# Solving for the biaxial strain in the (001) plane at which NiCu (P4/mmm) reaches a target volume per atom

The target is a volume per atom of 10.60 Å³ for NiCu (P4/mmm), within 0.01 Å³. The setting to vary is the biaxial strain in the (001) plane. Each run uses PBEsol in VASP. We can run the calculation at -2.4, -1.6, -0.8 and 0 %, and at no other setting.

The first run is at −1.6 %. It gives 10.67 Å³. The value so far is too high. We know that stretching a crystal usually gives it more volume. The next setting is therefore −2.4 %. It gives 10.60 Å³. This is within the tolerance. The search ends.